## Finding the biaxial strain in the (100) plane that gives HfSeS (P2/m) a chosen minimum direct gap

For HfSeS (P2/m), the question is which biaxial strain in the (100) plane gives a minimum direct gap of 0.691 eV within 0.010 eV. It is answered with PBE+D3(BJ) calculations, run in VASP. The choice is limited to -1.5, 0, +1.5 and +3 %, since these are the only settings at which runs can be made.

At 0 %, the first run yields 0.648 eV.

The value is too low, but one run alone does not show the direction. A run at +3 % follows and gives 0.728 eV.

A straight line through the last two runs reaches the target at about +1.6 %. The nearest available setting is +1.5 %, which gives 0.716 eV.

Between 0 % and +1.5 %, two neighbouring settings, the result passes the target of 0.691 eV, yet neither run lands within the tolerance. The best available setting is +1.5 %, which gives 0.716 eV. Joining the two results with a straight line suggests about +0.9 %.